At what pressure is the volume per atom of WSi2 (I4/mmm) equal to 12.65 Å³, within 0.04 Å³? rSCAN calculations in VASP give the answer. Calculations can be done at 0, 5, 10 and 15 GPa and at no other setting.

A run at 0 GPa yields 13.39 Å³. So far the result is too high. Because pressure lowers the volume per atom, the search moves to 10 GPa, which gives 12.88 Å³.

A straight line through the two latest runs points to about 14.5 GPa. The run at 15 GPa, closest to it, gives 12.66 Å³. Close enough to the target. Search finished after three runs.